Calculations with PBEsol in GPAW, made for one candidate at a time, are to find which of 11 crystals of space group Cm that contain sulfur has a volume per atom of 29.25 Å³, within 0.30 Å³.

For all candidates, the mean atomic mass is known beforehand. It is listed below.

```
candidate,mean atomic mass (u)
CaMnSeS,51.5
Mg5HgTe2Se3S,70.5
Ag2HgSnSe3S,100.5
MgZn2CdS4,49.5
ZrSnSe2S2,72.0
Sn2SeS,87.1
Ge3Te2S,84.2
Sn4Se3S5,72.7
Bi3SbTe3S3,122.8
MgCdS2,50.2
Sn4Pb2TeSe2S3,105.9
```

Earlier results for crystals of space group Cm that contain sulfur show that those with a higher mean atomic mass mostly have a larger volume per atom. This relation guides the choice among the candidates.

Sn2SeS is taken first, with a result of 24.62 Å³.

Since the value is too low, Bi3SbTe3S3 is chosen next for its higher mean atomic mass of 122.8 u. It yields 29.45 Å³.

With this result the search is complete after two runs, and this crystal is the one sought.